Target: a maximum zone-centre phonon frequency without LO shift of 226.5 cm⁻¹ ± 0.4 cm⁻¹ for GaInSbAs (Pmm2), by adjusting the biaxial strain in the (001) plane. Calculations: PBEsol, GPAW 26.7.0. Only the settings -1.5, -0.75, 0 and +0.75 % are available for runs.

We start at −0.75 % and obtain 229.5 cm⁻¹. The value is too high. With a single point the direction is unclear, so we try +0.75 %, which gives 223.8 cm⁻¹. A linear estimate from the last two points puts the target near +0.04 %. We run at 0 %, the closest setting, and get 226.7 cm⁻¹. That is close enough to the target of 226.5 cm⁻¹, and no further runs are needed.